A search among crystals of space group Cm for a specified shear modulus

Which of 12 crystals of space group Cm has a shear modulus of 75 GPa, within 6 GPa? The shear modulus is calculated for one candidate at a time with PET-OMat-S in UPET 0.3.1. Earlier calculations provide the mean nearest-neighbour distance for every candidate, as given in the following table.

| candidate | mean nearest-neighbour distance (Å) |
|---|---|
| Al3Ga2InTe6 | 2.885 |
| TaCr5N6 | 2.012 |
| Al5In3Sb4P2N2 | 2.294 |
| AlGa3In2SbAs5 | 2.547 |
| ZnBeTeS | 2.278 |
| Zr7HfC5N3 | 2.313 |
| Ag4TeSe3S2 | 2.661 |
| ZnBe2CdTe3Se | 2.441 |
| Ti2MoSi5Ge | 2.636 |
| TaNbAl2O8 | 1.880 |
| Si3Ge5SnPb | 2.484 |
| B4PN3 | 1.619 |

Among crystals of space group Cm, a larger mean nearest-neighbour distance has in earlier results mostly gone together with a lower shear modulus. The search makes use of this tendency.

The first candidate is Al5In3Sb4P2N2, with a shear modulus of 22 GPa. The result is too low, so a crystal with a smaller mean nearest-neighbour distance is taken next: TaNbAl2O8, with a mean nearest-neighbour distance of 1.880 Å. It gives 78 GPa. Since the value is sufficiently close to the target of 75 GPa, this is the crystal that was being looked for. The search required two runs.